Search among 12 crystals that contain aluminium for a volume per atom of 8.74 Å³ (tolerance 0.60 Å³). Each candidate run separately, PBE in the unnamed plane-wave code.

Mean atomic mass of each candidate, already known:

| candidate | structure | mean atomic mass (u) |
|---|---|---|
| Sc4AlCu3 | Im-3m | 50 |
| AlGaIn2S6 | Cm | 52 |
| TiAl6Mo | C2/m | 38 |
| Al2GaB3P6 | Cm | 28 |
| Sc4AlGaN6 | C2 | 30 |
| AlFe2Co | P4/mmm | 49 |
| Al2BN3 | Cmc2_1 | 18 |
| AlInBiAs | Pm | 106 |
| AlInP2 | F-43m | 51 |
| Al3SbAs2 | I-4m2 | 59 |
| ScZr3Al12 | P4mm | 40 |
| ScAlN2 | Pmc2_1 | 25 |

Previous results for crystals that contain aluminium: higher mean atomic mass, mostly larger volume per atom. Used to order the candidates.

ScZr3Al12 first. Result 17.49 Å³. Too high, so the search moves to a lower mean atomic mass. ScAlN2, with 25 u, gives 12.36 Å³. Above target. The next candidate, Al2BN3, has a lower mean atomic mass of 18 u and returns 8.89 Å³. This is the crystal sought. Search closed.